# Screening of crystals of three elements for a target maximum zone-centre phonon frequency without LO shift

Target: a maximum zone-centre phonon frequency without LO shift of 296.0 cm⁻¹ within 10.0 cm⁻¹, among 11 crystals of three elements. Each candidate was calculated individually with r2SCAN using GPAW 26.7.0. The volume per atom of each candidate, taken from earlier calculations, is listed below.

```json
[
  {"candidate": "NaZnAs (P4/nmm)", "volume per atom (Å³)": 20.177},
  {"candidate": "Zn3Se2S (I-4m2)", "volume per atom (Å³)": 21.462},
  {"candidate": "BaAgBi (P6_3/mmc)", "volume per atom (Å³)": 33.629},
  {"candidate": "Ga3AlAs4 (P3m1)", "volume per atom (Å³)": 22.911},
  {"candidate": "Al3InAs4 (P-43m)", "volume per atom (Å³)": 24.157},
  {"candidate": "Zn3HgSe4 (P-4m2)", "volume per atom (Å³)": 24.233},
  {"candidate": "CsGeBr3 (cubic perovskite)", "volume per atom (Å³)": 34.224},
  {"candidate": "Si3Ge4Sn (Pmm2)", "volume per atom (Å³)": 23.029},
  {"candidate": "ZnSnSb2 (I-42d)", "volume per atom (Å³)": 31.288},
  {"candidate": "Si4Ge3Sn (Pmm2)", "volume per atom (Å³)": 22.788},
  {"candidate": "Al2GaAs3 (P3m1)", "volume per atom (Å³)": 22.930}
]
```

For crystals of three elements, earlier results indicate that the maximum zone-centre phonon frequency without LO shift tends to be lower when the volume per atom is larger. This was used to select the next candidate.

The first candidate is BaAgBi, with a maximum zone-centre phonon frequency without LO shift of 121.5 cm⁻¹. The value lies below the target. Zn3HgSe4, whose volume per atom is smaller at 24.233 Å³, was calculated next and gives 228.2 cm⁻¹. Since the value falls short of the target, Zn3Se2S was taken next because of its smaller volume per atom of 21.462 Å³. The result is 299.4 cm⁻¹. This crystal is the one sought, and the search ends after three runs.